Screening crystals of space group C2 that contain nitrogen for a chosen value of the formation energy

Among 13 crystals of space group C2 that contain nitrogen, we look for one with a formation energy of −0.819 eV/atom, within 0.030 eV/atom. Each candidate is calculated in turn, using PBE in VASP.

From earlier calculations, the candidates have these values of volume per atom:

| candidate | volume per atom (Å³) |
|---|---|
| YScAl2In2N6 | 11.66 |
| ScGaN2 | 10.74 |
| YSc3Al2N6 | 11.34 |
| Zr3Si3N8 | 12.10 |
| Al3B5N8 | 8.95 |
| Ta4Nb2CN2 | 13.66 |
| Sc2Al2GaInN6 | 10.56 |
| ScAlN2 | 10.09 |
| ScInN2 | 12.32 |
| Zr3Ge3N8 | 13.08 |
| Al3Ga3In2As6N2 | 21.33 |
| Nb4AsN3 | 12.76 |
| AlFeN2O8 | 11.36 |

The choice is guided by what earlier results show for crystals of space group C2 that contain nitrogen, namely that a larger volume per atom mostly comes with a higher formation energy.

We start with YSc3Al2N6, whose formation energy comes out as −1.497 eV/atom. The value is below the target, so we turn to a crystal with a larger volume per atom. For Ta4Nb2CN2, at 13.66 Å³, the result is −0.831 eV/atom. So this crystal is the answer, matching −0.819 eV/atom closely enough.